Matching a target transverse speed of sound within crystals that contain niobium

Goal: among 11 crystals that contain niobium, one with a transverse speed of sound of 4.6 km/s, within 0.1 km/s. Candidates run one by one with PET-MAD-S 1.6 in UPET. Each candidate already has a calculated mean nearest-neighbour distance, listed below.

```
candidate,mean nearest-neighbour distance (Å)
NbP (I4_1md),2.541
Nb3WSi2 (C2),2.572
Nb4Al3 (P6/mmm),2.631
Nb12Bi3Sb (Fm-3),2.731
NbWMo2 (Heusler),2.765
K6TaNbSe8 (R3),2.747
Hf2NbVN4 (P-1),2.137
NbVSi2 (Pmmm),2.538
ZrHfNbN3 (Imm2),2.235
NbMo5 (P4/mmm),2.740
Ti3NbSi4 (Pm),2.474
```

The choice is guided by earlier results for crystals that contain niobium: where the mean nearest-neighbour distance is larger, the transverse speed of sound is mostly lower.

The first candidate, NbMo5, gives 3.0 km/s. The value lies below the target, and a candidate with a smaller mean nearest-neighbour distance is taken: Ti3NbSi4 (2.474 Å), which gives 4.6 km/s. This crystal lies within tolerance of the target, and the search is complete.